# Progress on finding a wanted band gap among crystals with the zinc-blende structure

Our aim is a crystal with a band gap of 4.62 eV, within 0.10 eV, among 12 crystals with the zinc-blende structure. We calculate candidates one after the other with r2SCAN+rVV10 in the unnamed code.

Each candidate comes with a known mean atomic mass, listed below.

| candidate | mean atomic mass (u) |
|---|---|
| LiH | 4 |
| AlP | 29 |
| CaO | 28 |
| NaH | 12 |
| LiCl | 21 |
| MgSe | 52 |
| BaTe | 132 |
| KI | 83 |
| RbBr | 83 |
| CdTe | 120 |
| ZnS | 49 |
| ZnTe | 96 |

Among crystals with the zinc-blende structure, a higher mean atomic mass mostly goes with a smaller band gap, according to earlier results. The search uses this to pick candidates. Our first calculation, for NaH, yields a band gap of 4.00 eV. The last value lies below the target, so the next candidate needs a lower mean atomic mass. We choose LiH (4 u), which gives 4.68 eV. The result identifies this crystal as the one sought, which completes the search.